Selecting from crystals that contain hafnium by density

The density should be 12.179 g/cm³, within 0.200 g/cm³. Candidates: 10 crystals that contain hafnium, calculated in turn with PBEsol in the unnamed plane-wave code. Known mean atomic mass of each candidate:

| candidate | mean atomic mass (u) |
|---|---|
| HfTiO4 (Pmma) | 48 |
| EuHfAgWO6 (F-43m) | 72 |
| Hf2Ti3MoN6 (Cm) | 57 |
| ZrHfAl4C5 (R3m) | 40 |
| HfTiO4 (P-4m2) | 48 |
| ZrHfTi2O8 (Cmm2) | 41 |
| HfTi2CN2 (I4/mmm) | 52 |
| KBaHf2O6 (Fm-3m) | 63 |
| HfTa4C5 (C2/m) | 96 |
| Hf3TiN4 (P4/mmm) | 80 |

In earlier results for crystals that contain hafnium, mean atomic mass and density mostly rise together: a higher mean atomic mass goes with a higher density. The next candidate is chosen on that basis.

Run 1, HfTiO4 (P-4m2): 7.788 g/cm³.

Below target. Next is Hf3TiN4, with a higher mean atomic mass of 80 u: 12.096 g/cm³.

This crystal meets the target within the tolerance. The search stops here.